### The biaxial strain in the (10-10) plane that gives NbN (NiAs type) a chosen density

Here, PBEsol calculations in SIESTA locate the biaxial strain in the (10-10) plane that gives NbN (NiAs type) a density of 8.59 g/cm³ to within 0.02 g/cm³. Only the settings -3, -2, -1 and 0 % are available for this search.

At 0 %, the first calculation gives 8.47 g/cm³. So far the result is too low, and stretching a crystal usually lowers its density. The next run therefore uses −1 % and yields 8.58 g/cm³. This result is close enough to 8.59 g/cm³, and the search ends after two runs.